### Searching crystals of four elements for a target effective hole mass

This search targets an effective hole mass of 1.01 mₑ (within 0.07 mₑ) among 12 crystals of four elements. I calculate candidates one by one with PW91 in GPAW 26.7.0. The table gives the band gap of every candidate, as obtained in earlier calculations.

| candidate | band gap (eV) |
|---|---|
| BeCdSeS (R3m) | 1.83 |
| ZnSn2SeS2 (P3m1) | 1.23 |
| HfTiGe2O6 (Amm2) | 2.57 |
| Mg4TeSeS2 (P3m1) | 1.43 |
| KNaTa2O6 (R3) | 4.48 |
| Y2AlGaO6 (R-3) | 4.59 |
| Na2YTe2F (Cmmm) | 0.95 |
| MgZnGa4O8 (F-43m) | 2.64 |
| YAl3Ga2N6 (P3m1) | 2.08 |
| ZnCdSeS (R3m) | 1.02 |
| SrTiAl2O6 (R32) | 1.87 |
| Y2ScAlO6 (P4/mmm) | 2.45 |

Since earlier results for crystals of four elements mostly pair a larger band gap with a larger effective hole mass, I use the band gap to pick which candidate to try.

I begin with ZnSn2SeS2 and find an effective hole mass of 0.86 mₑ.

With the result below the target, I move to Mg4TeSeS2, whose band gap of 1.43 eV is larger. The calculation gives 0.49 mₑ.

Mg4TeSeS2 does not follow the rule of thumb, indicating that factors other than the band gap also count. Since the value is too low, the next candidate should have a larger band gap. I take YAl3Ga2N6 (2.08 eV), which yields 1.04 mₑ.

I therefore take this crystal as the one I was looking for, since its result meets the target within the tolerance. In total I made three runs.